Among 15 crystals of space group P3m1 that contain sulfur, one with a mean nearest-neighbour distance of 2.4949 Å (tolerance 0.0100 Å) is sought. Each candidate is calculated in turn with PBE+D3 in SIESTA. Already available for all candidates is the mean atomic mass:

```
candidate    mean atomic mass (u)
Ga4TeSeS2                    68.7
Zn3In2S6                     56.2
Hg4TeSeS2                   134.1
In4Se3S                      91.0
Al4Se3S                      47.1
Al4TeSe2S                    53.2
Cd5SnSe4S2                   88.4
Ga4Se3S                      68.5
Hg8Te2Se3S3                 137.1
ZnCd5Se4S2                   84.0
Ga4TeSe2S                    74.6
MgZn3Se2S2                   55.3
ZnCdSeS                      72.2
In4TeSeS2                    91.2
In4TeSe2S                    97.1
```

Among crystals of space group P3m1 that contain sulfur, a higher mean atomic mass has mostly gone with a larger mean nearest-neighbour distance in earlier results, and the choice follows this.

1. First: In4TeSeS2, giving 2.6768 Å.
2. To come down, the search turns to a lower mean atomic mass: Al4TeSe2S (mean atomic mass 53.2 u) yields 2.4933 Å.

The result meets 2.4949 Å within the tolerance, and this crystal is the one looked for.